We look for the strain along [11-20] under uniaxial stress that brings the uniaxial stress of Mg2TiSiO6 (R3) to -7.0 GPa (tolerance 0.8 GPa), calculating with PBEsol in VASP. The choice is limited to -2.4, -1.2, +1.2 and +2.4 %. Settings in between can't be run.

A first run at +1.2 % comes out at 3.8 GPa. We are too high at the moment. Since more stretching needs more tensile stress, -2.4 % is the sensible next step. It comes out at -7.5 GPa. That is within the tolerance, so the search stops here. By interpolation between the runs, the exact target of -7.0 GPa would lie at about -2.24 %.